Which biaxial strain in its plane gives HfSnSe2S2 (single layer) an electron affinity of 6.327 eV within 0.006 eV? Runs with HSE06 in VASP answer this. Crystal structures relaxed with PBEsol before these calculations. Calculations can be run at 0, +1.5, +3 and +6 % and at no other settings.

First run at 0 % gives 6.184 eV. The first run used the extreme setting, and its value was too low, so only settings on one side remain. Next is +1.5 %, giving 6.263 eV. By a straight line through the last two runs, the target lies at about +2.7 %. Run at +3 %, the nearest available: 6.325 eV. That matches 6.327 eV within tolerance, and the search stops here, after three runs.